For BP (zinc blende), I need the pressure that brings the mean nearest-neighbour distance to 1.953 Å, within 0.003 Å. The runs use PBE+D3 in SIESTA. Only 0, 5, 10 and 20 GPa can be computed, so I stay with those.

The first run, at 0 GPa, gives 1.973 Å.

So far the result is too high. I know that pressure usually brings the atoms closer together. That points to 10 GPa, and there I got 1.936 Å.

The last two points, joined by a straight line, put the target near 5.4 GPa. Closest available: 5 GPa. It gives 1.954 Å.

This result is within the tolerance, so no further runs are needed.